## Finding the pressure that gives GaAs (zinc blende) the wanted Poisson's ratio

For GaAs (zinc blende), the task is to tune the pressure until the Poisson's ratio is 0.300 to within 0.003. The calculations were done with PBEsol in Quantum ESPRESSO 7.5. Only 0, 2, 4, 6 and 8 GPa are available as settings for the runs, so intermediate values can't be checked directly.

Starting at 8 GPa, the result is 0.311. Since the first run used an extreme setting and its value was too high, the search can only move one way from there. The next run, with 6 GPa, gave 0.298. Good enough, as it's inside the tolerance, and the search ends there.